Using PW91 in Quantum ESPRESSO, we look for the pressure that brings the volume per atom of ZrGeO4 (Cmmm) to 11.21 Å³, within 0.02 Å³. The set of allowed settings is limited to 0, 1.5, 3, 4.5 and 6 GPa.

A first calculation at 0 GPa yields 11.45 Å³.
To correct a value that is too high, we use the fact that pressure lowers the volume per atom. This leads to 1.5 GPa, and the run gives 11.36 Å³.
From the last two runs, a linear estimate gives about 4.0 GPa. The run at 4.5 GPa, the nearest setting available, yields 11.20 Å³.
That is close enough to 11.21 Å³, and no further runs are needed.